For Ba3SrNb2O9 (P-3m1), we seek the share of Ba replaced by Ca at which the mean nearest-neighbour distance comes to 2.16 Å within 0.01 Å, using HSE06 calculations in the unnamed code. Calculations are available only at 0, 33.3, 66.7 and 100 %, so the answer must be chosen from these settings.

In the first run, at 66.7 %, the value obtained is 2.09 Å. With the value below the target and no slope available from one run, a second run is made at 100 %, giving 2.08 Å.

After the step in the wrong direction, the search reverses and continues at 33.3 % with a result of 2.14 Å. From a linear estimate based on the last two runs, the target should lie near 11 %. The run at 0 %, the nearest available setting, gives 2.16 Å. With this result inside the tolerance, the search stops.